### Finding the thickness of a film with (001) faces that gives WGe2 (I4/mmm) a chosen mean nearest-neighbour distance

The thickness of a film with (001) faces is adjusted until the mean nearest-neighbour distance of WGe2 (I4/mmm) lies within 0.002 Å of 2.647 Å. Each run uses PET-MAD-S 1.6 as implemented in UPET. Runs could be carried out at 4.1, 8.2, 12.3 and 16.4 Å and at no other setting.

A first calculation is made at 16.4 Å. It yields 2.652 Å.

The first run was made at an extreme setting. Its result was too high. This left only the settings on one side as candidates. The next choice was 12.3 Å, which gave 2.646 Å. The result meets the target of 2.647 Å within the tolerance. No further run is needed, and the search ends after two runs.